Target for Mo (bcc): Fermi velocity of 8.106 ×10⁵ m/s, tolerance 0.020 ×10⁵ m/s. The setting varied is biaxial strain in the (001) plane. Calculations use LDA in Elk. These calculations start from structures relaxed with PBEsol. Only -1.6, -0.8, 0, +0.8 and +1.6 % are open for calculation.

First run at -0.8 % gives 8.049 ×10⁵ m/s.

Below target. One run does not show which way to go, so 0 % is tried next: 7.970 ×10⁵ m/s.

The last two runs put the target at about -1.38 % on a straight line. The closest setting, -1.6 %, gives 8.100 ×10⁵ m/s.

This result is close enough to 8.106 ×10⁵ m/s, and the search ends.